At which pressure does the effective hole mass of Na2GeO3 (Cmc2_1) reach 1.220 mₑ, within 0.100 mₑ? Calculations with r2SCAN in GPAW 26.7.0 answer this. Sampling is restricted to 0, 5, 10 and 20 GPa, with nothing in between.

A first calculation at 0 GPa returns 3.363 mₑ.

Starting from an extreme setting gave a value that was too high. That leaves settings on one side only, and 5 GPa comes next, with a result of 3.162 mₑ.

Right direction, but short of the target. Going on to 20 GPa gives 1.169 mₑ.

This falls within the tolerance, so the search for 1.220 mₑ ends with three runs.

Each run named in the text is listed here, earliest first.

| pressure (GPa) | hole mass (mₑ) |
|---|---|
| 0 | 3.363 |
| 5 | 3.162 |
| 20 | 1.169 |